This section searches 10 crystals of three elements for one with a band gap of 6.4 eV within 0.2 eV. Each candidate's band gap is calculated in turn with SCAN, using VASP. Structural relaxation was carried out separately, with r2SCAN, before the present calculations were run.

The candidates, with their previously known mean atomic masses, are these:

| candidate | structure | mean atomic mass (u) |
|---|---|---|
| NaNiO2 | C2/m | 28.4 |
| Au3PdSn | P3m1 | 163.2 |
| MgCdGe | half-Heusler | 69.8 |
| Si3GeO8 | P2/m | 23.7 |
| Al2SiO5 | Cmcm | 20.3 |
| Hf3SnO8 | P-4m2 | 65.2 |
| ZrW4N5 | I4/m | 89.7 |
| TaW5N6 | Pm | 98.7 |
| Nb2CN | P4/mmm | 53.0 |
| Cd2SeS | Cm | 84.0 |

Earlier results for crystals of three elements show that those with a higher mean atomic mass mostly have a smaller band gap, and this guides the choice of candidates. MgCdGe is taken first, and its band gap is 0.0 eV. Since the result is below the target, Si3GeO8 is chosen next for its lower mean atomic mass of 23.7 u. Its result is 4.7 eV. This is too low, so a crystal with a lower mean atomic mass comes next: Al2SiO5, whose mean atomic mass is 20.3 u. It gives 6.5 eV. This is the crystal that was sought, and the search ends here.